The question was at which strain along [111] under uniaxial stress the volume per atom of MnCoAgSn (F-43m) reached 14.42 Å³, within 0.01 Å³. I answered it with calculations using LDA in VASP 6.6.1. The set of settings open to calculation was -1.6, -0.8, 0, +0.8 and +1.6 %, and nothing else.

I started at 0 %, which gave 14.50 Å³. Since stretching a crystal usually gives it more volume and the current value was too high, the next run went to -0.8 %. That run gave 14.46 Å³.

Drawing a straight line through the last two results put the target at roughly -1.60 %, so I ran the closest available setting, -1.6 %. It gave 14.42 Å³. That was within the tolerance of the target, so the search stopped there.